## Band gap of BeS (zinc blende) as a function of thickness of a film with (110) faces

Using VASP with HSE06, runs for BeS (zinc blende) at different values of thickness of a film with (110) faces are made until the band gap comes within 0.003 eV of 3.695 eV. For the structures, a prior PBE relaxation was used. Available settings for the runs: 5.2, 8.6, 12.1 and 15.5 Å, and no others.

A first run is made at 12.1 Å and gives 3.703 eV.

Above target so far. To find out which way to go, the next run is at 15.5 Å and gives 3.767 eV.

Wrong direction. Switching to the other side, 8.6 Å gives 3.695 eV.

That is within tolerance, so the search stops here.

Runs so far, in chronological order:

```
thickness (Å)  band gap (eV)
12.1                   3.703
15.5                   3.767
8.6                    3.695
```